Question: at which biaxial strain in the (001) plane does the mean nearest-neighbour distance of Zr3GeO8 (I-42m) reach 1.968 Å, within 0.001 Å? Calculations with PBEsol in VASP 6.6.1 answer it. Runs are available only at 0, +0.8, +1.6 and +2.4 %.

The search starts at 0 %. The result is 1.946 Å. The value is too low, and stretching a crystal usually moves its atoms apart. So +0.8 % comes next. It gives 1.953 Å. A linear estimate from the last two runs puts the target at about +2.51 %. The next run is at +2.4 %, the nearest setting. Result: 1.968 Å. That is close enough to 1.968 Å. Search done after three runs.